# A target density among crystals of space group R3 that contain sulfur

Using PBE in VASP, I calculate the density of one candidate at a time until one of 12 crystals of space group R3 that contain sulfur reaches 6.575 g/cm³, within 0.100 g/cm³. The following list shows the mean atomic mass of all candidates, which is available before the search begins.

\begin{tabular}{lr}
\hline
candidate & mean atomic mass (u) \\
\hline
Pd4Te3S5 & 80.7 \\
Pd4Te7S & 112.6 \\
MnSnS3 & 54.0 \\
Sc2GaInS6 & 46.7 \\
TiAg2WS6 & 64.0 \\
ZrAg2WS6 & 68.3 \\
Na2Sb2S3O3 & 43.4 \\
HfAg2WS6 & 77.0 \\
NaLiNbSbS6 & 43.7 \\
Al3GaS6 & 34.3 \\
Ag2WSnS6 & 71.1 \\
Zn2GeSnS6 & 51.4 \\
\hline
\end{tabular}

I choose the next candidate using a trend from earlier results: in crystals of space group R3 that contain sulfur, a higher mean atomic mass mostly comes with a higher density.

I begin the search with Al3GaS6 and obtain a density of 3.199 g/cm³.

The value falls short of the target, so I move to HfAg2WS6, whose mean atomic mass of 77.0 u is higher. The calculation gives 6.223 g/cm³.

A linear estimate based on the last two results points to a mean atomic mass of about 82.0 u. With 80.7 u, Pd4Te3S5 is the closest candidate left. It gives 6.540 g/cm³.

That matches the target of 6.575 g/cm³, and I stop after three runs.